### Finding the biaxial strain in the (001) plane that gives Ge2SiN4 (I-42d) a chosen strain normal to the plane

For Ge2SiN4 (I-42d), we search for the biaxial strain in the (001) plane that gives a strain normal to the plane of 1.01 %, within 0.20 %, using PBEsol as implemented in VASP. We compute this quantity only at -2, -1, +1 and +2 %.

We start at -2 % and obtain 2.27 %. The value so far is too high. Since a crystal that is stretched in a plane usually gets thinner across it, the next run uses -1 %, which gives 1.11 %. The result meets the tolerance, and no further runs are needed.